Adjusting thickness of a film with (0001) faces to reach a target electron affinity in AlN (P6_3/mmc)

At which thickness of a film with (0001) faces does AlN (P6_3/mmc) have an electron affinity of 2.420 eV, to within 0.010 eV? Calculations with LDA in ABINIT 10.8.3 are used to answer this. These results rest on structures relaxed earlier with PBE. The available settings are 6.3, 8.4, 10.5 and 12.6 Å, and runs at settings in between are not possible.

At 12.6 Å, the first result is 2.304 eV. Too low at the extreme setting means the remaining settings are all on one side. The next run uses 10.5 Å and returns 2.348 eV.

Next comes 8.4 Å, further along the same direction, because the last step was too small. The result is 2.415 eV. Being within the tolerance, this result concludes the search.

For reference, all runs carried out so far are collected here in the order they were made.

| thickness (Å) | electron affinity (eV) |
|---|---|
| 12.6 | 2.304 |
| 10.5 | 2.348 |
| 8.4 | 2.415 |